**Screening crystals that contain tantalum for a prescribed density of states near the Fermi level**

We search 9 crystals that contain tantalum for a density of states near the Fermi level of 0.39 states/eV per atom within 0.02 states/eV per atom. The density of states near the Fermi level of each candidate is calculated separately with HSE06 in the unnamed code. The geometries used here come from an earlier relaxation with r2SCAN.

The table gives the known mean atomic mass for every candidate.

\begin{tabular}{lrr}
\hline
candidate & structure & mean atomic mass (u) \\
\hline
ZrTaVSi6 & P2 & 55 \\
TaMo5 & P4/mmm & 110 \\
Ta8Pd & I4/mmm & 173 \\
TaGe & Cmcm & 127 \\
TaMo2SiC4 & P3m1 & 56 \\
Ta3Mo & Cmcm & 160 \\
TaWMoN3 & R3 & 84 \\
Ta8W & I4/mmm & 181 \\
TaAl2Cu & P4/mmm & 75 \\
\hline
\end{tabular}

We rely on a trend found in earlier results for crystals that contain tantalum. A higher mean atomic mass there mostly comes with a higher density of states near the Fermi level. This trend informs which candidate to try.

1. Starting with TaGe, the result is 0.45 states/eV per atom.
2. Since the value is too high, TaMo5 is taken next for its lower mean atomic mass of 110 u. The result is 0.42 states/eV per atom.
3. From a straight line through the last two results, the target lies at a mean atomic mass of about 93 u. The next candidate is TaWMoN3, with 84 u. Its result is 0.40 states/eV per atom.

This value is within the tolerance. The search ends with this crystal, after three runs.